# Determination of the share of Se replaced by S at which K2Se (antifluorite) attains a prescribed Debye temperature

For K2Se (antifluorite), the share of Se replaced by S is sought at which a Debye temperature of 172 K is obtained, with a tolerance of 2 K. All runs were carried out with PET-OMat-S+D3(BJ) in UPET. Only the settings 0, 25, 50, 75 and 100 % could be sampled in the runs.

The initial run is performed at 75 % and gives 213 K. As the value is too high and one run gives no indication of the direction to take, the calculation is repeated at 50 %, yielding 201 K.

Although the last step was in the correct direction, it was too small. A run at 0 %, further along, yields 167 K. A setting between 0 % and 50 % is required, since the target lies between their results. At 25 %, 178 K is obtained. The target of 172 K lies between the results for 0 % and 25 %, which are neighbouring settings, but neither result is within the tolerance. The closest is 0 %, with 167 K. Linear interpolation between the two results reaches the target at about 11 %.

For reference, the full sequence of runs is provided in the table that follows.

```
share replaced (%)	elastic Debye temperature (K)
75	213
50	201
0	167
25	178
```